Screening crystals of three elements for a target band gap

This search covers 12 crystals of three elements. We seek a band gap of 1.57 eV within 0.10 eV. Each candidate is calculated in turn with PBEsol+D3(BJ) in the unnamed code.

Below, each candidate appears with its known mean atomic mass.

\begin{tabular}{lr}
\hline
candidate & mean atomic mass (u) \\
\hline
Hg4Te3S (P-43m) & 152.15 \\
In2CS (P3m1) & 68.43 \\
Hg4TeS3 (P-43m) & 128.27 \\
ScGaO3 (R32) & 32.54 \\
Mg2ZnO3 (P-3m1) & 27.00 \\
Sn2CO6 (C222) & 38.38 \\
Hg2TeS (P-4m2) & 140.21 \\
GaInO3 (R32) & 46.51 \\
ScAgO2 (R-3m) & 46.21 \\
AlCuO2 (P6\_3/mmc) & 30.63 \\
AlAgS2 (I-42d) & 49.74 \\
WMoS4 (P-6m2) & 68.01 \\
\hline
\end{tabular}

This trend holds for crystals of three elements in earlier results: a higher mean atomic mass mostly means a smaller band gap. It guides the next choice.

A first calculation, for WMoS4, gives 0.57 eV. Since the value is too low, we try ScGaO3. Its mean atomic mass of 32.54 u is lower. The result is 3.99 eV. The last two results suggest, by a linear estimate, a mean atomic mass of about 57.64 u. AlAgS2 is closest among those left, at 49.74 u. It yields 1.92 eV. The search ended without a match. The results so far and the search rule place the wanted mean atomic mass between 49.74 u and 68.01 u. No untried candidate falls in that range. The closest result was that of AlAgS2, at 1.92 eV.